We sought the crystal among 11 crystals of space group P4/mmm whose formation energy is −1.7076 eV/atom, within 0.1000 eV/atom. The formation energy was calculated for one candidate at a time with SevenNet-0 in SevenNet. The following table lists the mean atomic mass, which is known for every candidate.

```
candidate   mean atomic mass (u)
HfTiCO                      63.6
LiPb2BiO6                   72.6
Ba2GaAuO4                   75.7
Sr3ZrTi2O9                  39.6
YHF2                        32.0
Cd2SeS                      84.0
Ti2Co5NiW2                  81.7
Ba2ZrNbO6                   55.5
TaMo7                      106.6
Sc2HfPbO6                   57.2
Co3Ru2Si5                   51.9
```

In earlier results for crystals of space group P4/mmm, crystals whose mean atomic mass is higher mostly have a higher formation energy. We rely on this trend when selecting candidates.

TaMo7 was calculated first and gave a formation energy of −0.0868 eV/atom. The value was too high. The next candidate, Ba2GaAuO4, has a lower mean atomic mass of 75.7 u, and it gave −1.6860 eV/atom. It is therefore the crystal that was looked for. The search required two runs.